The aim is to find which of 13 crystals that contain nitrogen has a shear modulus of 128 GPa, to within 4 GPa. The shear modulus is calculated with MACE-MPA-0 in MACE 0.3.16, one candidate at a time. Values of the formation energy for all candidates, obtained in earlier calculations, are collected in the table below.

```
candidate   structure  formation energy (eV/atom)
Al2Ga2AsN3        R3m                       -0.69
HfTiMo2CN3       P3m1                       -0.69
Hf2TiC2N        P-3m1                       -1.26
Si3N2O3        Cmc2_1                       -1.81
Sc2AlGa2N5       R-3m                       -1.01
HfIn3N4         Pm-3m                       -0.14
Ti2Mo2CN3        P3m1                       -0.76
AlSbAsN          P3m1                       -0.05
NbCr2N3          Immm                       -0.57
Al3Ga3PN5          Cm                       -0.77
YSc8InN10         P-1                       -1.70
Si2SnN4        P2_1/m                       -0.65
HfTiN2           P3m1                       -1.79
```

Earlier results for crystals that contain nitrogen show that those with a higher formation energy mostly have a lower shear modulus. This trend, which holds for crystals that contain nitrogen, guides the choice of candidates.

For Al2Ga2AsN3, the first candidate, the shear modulus comes out at 54 GPa. This is too low, so the next candidate has a lower formation energy: YSc8InN10, with -1.70 eV/atom. It gives 140 GPa. The value is too high. A crystal with a higher formation energy is taken next, Hf2TiC2N (-1.26 eV/atom), and gives 182 GPa. The result for Hf2TiC2N moved away from the target, against the rule of thumb, so formation energy is not all that counts. The search continues. Since the result exceeds the target, Ti2Mo2CN3 is chosen next for its higher formation energy of -0.76 eV/atom. Its value is 128 GPa. The search therefore ends here, after four runs, with this crystal as the answer.